The aim is to find, among 9 crystals that contain antimony, one with an effective electron mass of 0.41 mₑ within 0.02 mₑ. Candidates are calculated one at a time with GLLB-SC in GPAW. Structural relaxation had been carried out earlier with rev-vdW-DF2, not with the method of these calculations.

Earlier calculations give the minimum direct gap of each candidate, listed below.

```
candidate    structure  minimum direct gap (eV)
SnBi2Sb2Te7       P3m1                    0.438
B6SbN5             R32                    1.933
ScGe2SbS5         P3m1                    1.327
GeBi2Sb2S7       P-3m1                    0.974
GeBi2Sb2Te7       P3m1                    0.557
SrPbSbI            R3m                    2.204
Ge2SbAsTe5        P3m1                    0.410
GeBi2Sb2Se7      P-3m1                    0.431
PbBi2Sb2Te7       P3m1                    0.522
```

Among crystals that contain antimony, a larger minimum direct gap has in earlier results mostly gone with a larger effective electron mass. The search makes use of this. Starting with B6SbN5, the result is 0.90 mₑ. As the value is above the target, GeBi2Sb2S7 is tried next, having a smaller minimum direct gap (0.974 eV). It yields 0.27 mₑ. Drawing a straight line through the two latest results gives a minimum direct gap of about 1.187 eV. ScGe2SbS5, with 1.327 eV, is closest among those left and yields 0.75 mₑ. The search ends here without a match. On the results so far and the rule guiding the search, the sought crystal should have a minimum direct gap between 0.974 eV and 1.327 eV, but none of the untried candidates falls in that range. The nearest result was that of GeBi2Sb2S7, at 0.27 mₑ.